The question: which of 8 crystals that contain oxygen has a band gap of 1.5 eV, within 0.1 eV? The band gap is calculated with vdW-DF-C09 in SIESTA, one candidate at a time. The geometries come from an earlier relaxation with rev-vdW-DF2.

We already know the mean atomic mass of every candidate. It is listed below:

```json
[
  {"candidate": "MgCuO2 (Amm2)", "mean atomic mass (u)": 30},
  {"candidate": "AlFeAs2O6 (Pmm2)", "mean atomic mass (u)": 33},
  {"candidate": "Ba2TaBiO6 (Pmm2)", "mean atomic mass (u)": 76},
  {"candidate": "MgGeO2 (Amm2)", "mean atomic mass (u)": 32},
  {"candidate": "Sr2TaBiO6 (Pmm2)", "mean atomic mass (u)": 66},
  {"candidate": "AlFeBi2O6 (Pmm2)", "mean atomic mass (u)": 60},
  {"candidate": "BiFeO3 (P4mm)", "mean atomic mass (u)": 63},
  {"candidate": "Ti2AlFeO6 (Pmm2)", "mean atomic mass (u)": 27}
]
```

Earlier results on crystals that contain oxygen help here. Where the mean atomic mass is higher, the band gap is mostly larger. The next candidate is chosen on this basis.

We start with MgCuO2. The result is 0.0 eV.

We are below the target. We pick a crystal with a higher mean atomic mass. That is Sr2TaBiO6, with 66 u, and it gives 1.7 eV.

Drawing a straight line through the last two results gives about 62 u for the mean atomic mass. Of those left, BiFeO3 (63 u) is nearest: 0.4 eV.

The search ends here without a match. From the results so far and the rule that guided the search, the wanted crystal should have a mean atomic mass between 63 u and 66 u. None of the untried candidates has a mean atomic mass in that range. The closest result was that of Sr2TaBiO6, at 1.7 eV.